### Which biaxial strain in the (010) plane gives Al2NiPt (P2_1) the volume per atom we want

You want to know what biaxial strain in the (010) plane brings the volume per atom of Al2NiPt (P2_1) to 13.184 Å³, give or take 0.030 Å³. I find out with PBEsol in VASP. Keep in mind that the setup allows -1.6, -0.8, 0, +0.8 and +1.6 % and nothing else.

The first result, at +1.6 %, is 13.567 Å³.
So far the value comes out too high. I choose 0 % next because stretching a crystal usually gives it more volume, and it gives 13.309 Å³.
Going by a straight line through the last two points, the target lies at about -0.78 %. So I take -0.8 %, the nearest setting, which gives 13.183 Å³.
That is within the tolerance, and the search stops here.